PBEsol calculations in the unnamed plane-wave code are run on 15 crystals of four elements, one at a time, until one shows a formation energy of -0.5169 eV/atom within 0.0700 eV/atom. The table lists the volume per atom of each candidate, taken from earlier calculations.

| candidate | structure | volume per atom (Å³) |
|---|---|---|
| NbRu2PbO6 | P4/mmm | 11.457 |
| Al2In2AsP3 | Amm2 | 23.356 |
| Al2Ga4PN5 | C2 | 12.386 |
| LiGaSnS4 | I-4 | 22.778 |
| Al2GaInN4 | Aem2 | 11.801 |
| SrMnTeO6 | P312 | 13.361 |
| HfTi3Si3Ge | Pm | 15.353 |
| TiZn2SnO6 | R3 | 10.840 |
| VMoSiGe3 | Cm | 14.148 |
| AlFeBi2O6 | Fm-3m | 10.588 |
| AlGa2SbAs2 | Imm2 | 24.678 |
| GePbCO | P3m1 | 16.296 |
| TaNbTeSe7 | P1 | 22.847 |
| Co3Ni3As4P2 | Cm | 12.881 |
| HfSi2GeO8 | P2_1 | 18.035 |

Earlier results for crystals of four elements show that those with a larger volume per atom mostly have a higher formation energy. This guides the choice. The first candidate is AlFeBi2O6, with a formation energy of -1.5916 eV/atom. The result lies below the target. A crystal with a larger volume per atom comes next, HfSi2GeO8 (18.035 Å³), and gives -2.6212 eV/atom. The result for HfSi2GeO8 moved away from the target, against the rule of thumb, so the volume per atom is not all that counts. The search continues. To raise the value, the next choice has a larger volume per atom: AlGa2SbAs2, with 24.678 Å³, giving -0.2391 eV/atom. The last two results, joined by a straight line, point to a volume per atom of roughly 23.903 Å³. Among those left, Al2In2AsP3 is closest at 23.356 Å³, and its result is -0.3577 eV/atom. A linear estimate from the last two results places the target near a volume per atom of 21.581 Å³. The closest candidate left is LiGaSnS4, at 22.778 Å³, which yields -0.7426 eV/atom. The value is too low. Moving to a larger volume per atom, we take TaNbTeSe7, whose volume per atom is 22.847 Å³, and obtain -0.5335 eV/atom. This crystal is the match, and the search concludes.